The question was which of 12 crystals that contain tungsten had a density of 9.2 g/cm³, within 0.1 g/cm³. The density was calculated for one candidate at a time with MACE-MPA-0+D3(BJ) in MACE 0.3.16. Each candidate's mean atomic mass was available in advance and is shown in the table below.

| candidate | structure | mean atomic mass (u) |
|---|---|---|
| W3MoTe4Se4 | Cm | 123 |
| W4Se5S3 | P3m1 | 102 |
| WMoTe4 | Cm | 132 |
| W3MoSe8 | P-6m2 | 107 |
| W2TeSe3 | C2/m | 122 |
| WMoS4 | R3m | 68 |
| WSe2 | P6_3/mmc | 114 |
| WSi2 | P6_222 | 80 |
| W2SeS3 | Pmc2_1 | 90 |
| Al3In3WO12 | R3 | 42 |
| WTeSe | R3m | 130 |
| W3MoSe8 | Pmm2 | 107 |

The choice was guided by earlier results for crystals that contain tungsten, in which a higher mean atomic mass mostly went with a higher density.

The calculation for W4Se5S3, the first candidate, gave 8.7 g/cm³. The value fell short of the target, and WSe2, whose mean atomic mass of 114 u was higher, was calculated next. It gave 9.2 g/cm³. With this result the crystal being looked for had been found, after two runs.